Searching crystals that contain nickel for a target effective hole mass

Calculations with r2SCAN+rVV10 in the unnamed plane-wave code are run on one candidate at a time to find which of 9 crystals that contain nickel has an effective hole mass of 2.479 mₑ, within 0.090 mₑ.

For each candidate, the band gap is already available from earlier calculations and is collected in the table that follows.

```
candidate              band gap (eV)
Y4NiPt3Sb4 (P-43m)             0.365
LuNiSb (half-Heusler)          0.305
Rb4Ni3Pd3S8 (C2)               1.121
Zr3TiNi4Ge4 (P-43m)            0.782
HfNiGe (half-Heusler)          0.716
LuYNi2Sb2 (P-4m2)              0.343
NiO2 (CdI2 type)               1.264
TiZn2Ni2SiO8 (Imm2)            2.433
LaNiBi (half-Heusler)          0.500
```

Earlier results for crystals that contain nickel show that those with a larger band gap mostly have a larger effective hole mass, and this guided the choice of candidates.

The search starts with NiO2, whose effective hole mass comes out at 3.374 mₑ. That result is too high, so the next candidate is a crystal with a smaller band gap: HfNiGe, whose band gap is 0.716 eV. It gives 0.484 mₑ. According to a linear estimate based on the last two results, a band gap of about 1.094 eV should meet the target. Of the remaining candidates, Rb4Ni3Pd3S8 lies closest at 1.121 eV, and the calculation returns 2.461 mₑ. This crystal is the one that was looked for, and the search stopped here.